Which of 11 crystals of space group P1 has a band gap of 1.455 eV, to within 0.090 eV? Calculations with r2SCAN in the unnamed plane-wave code, one candidate at a time, answer this.

From previous calculations, the formation energy of each candidate is as follows.

| candidate | formation energy (eV/atom) |
|---|---|
| ScGa11Ge6O30 | -2.0319 |
| ScAlCu2SeS3 | -1.1181 |
| Ta3VO10 | -2.9056 |
| Zr4Se3S5 | -1.6431 |
| ZnBeTeSe | -0.6295 |
| TaNbS5 | -0.8807 |
| Ga6In6Sb9As2P | -0.2548 |
| InCuSeS | -0.5728 |
| Zn2HgS3 | -0.5789 |
| Zn3Cd8HgSe10S2 | -0.7403 |
| Al8AgAu4Pt3 | -0.6148 |

Previous results for crystals of space group P1 point to a trend: a higher formation energy mostly comes with a smaller band gap. The search follows this trend.

Starting with Al8AgAu4Pt3, the result is 0.000 eV.

The value falls short of the target, which points to a lower formation energy. The next candidate is Zr4Se3S5, with -1.6431 eV/atom, giving 0.881 eV.

From a straight line through the last two results, the formation energy we want is about -2.3131 eV/atom. The nearest remaining candidate is ScGa11Ge6O30 (-2.0319 eV/atom), giving 3.460 eV.

We have stopped the search here. The closest value we found was 0.881 eV, for Zr4Se3S5, whereas the results to date and the guiding rule put the formation energy of the wanted crystal between -2.0319 eV/atom and -1.6431 eV/atom. None of the candidates not yet tried lies within that window.